A sequence of runs with PBEsol in Quantum ESPRESSO 7.5 is carried out to identify the biaxial strain in the (110) plane at which the density of GaP (zinc blende) equals 4.141 g/cm³ within 0.006 g/cm³. The settings considered here are restricted to -0.5, 0, +0.5 and +1 %.

The search is begun at 0 %, where 4.157 g/cm³ is found. It is known that stretching a crystal usually lowers its density. With the current value too high, the calculation was therefore repeated at +1 %, which yielded 4.096 g/cm³. The target lies between the results at 0 % and +1 %, so +0.5 % is tried next, giving 4.126 g/cm³. The search therefore ends without a suitable setting. Although 4.141 g/cm³ is bracketed by the results for 0 % and +0.5 %, neither is close enough. +0.5 % comes nearest, giving 4.126 g/cm³. By linear interpolation, the target would be reached at about +0.26 %.